For SiS2 (I-42d), the biaxial strain in the (001) plane was sought at which the minimum direct gap equals 4.46 eV to within 0.01 eV, using GPAW with HSE06@PBE. The geometries were taken from an earlier relaxation with PBE. Calculations are available only at -0.8, 0, +0.8 and +1.6 %.

The first setting tested was 0 %, giving 4.42 eV.

The value falls short of the target, and with a single point the direction of change is unknown. A second calculation at +0.8 % gave 4.46 eV.

With this result inside the tolerance, the search was concluded after two runs.